We want to find the pressure at which the mean nearest-neighbour distance of ZrC (rock salt) reaches 2.343 Å, within 0.001 Å. We answer this with calculations using r2SCAN in the unnamed code. The runs are limited to 0, 2, 4 and 6 GPa.

The first result, at 0 GPa, is 2.356 Å.
The value so far is too high. We know that pressure usually brings the atoms closer together. So the next run used 2 GPa. It gave 2.349 Å.
A straight line through the last two runs reaches the target at about 3.7 GPa. The nearest setting we can use is 4 GPa. It gives 2.343 Å.
This is within the tolerance of the target, so the search ends.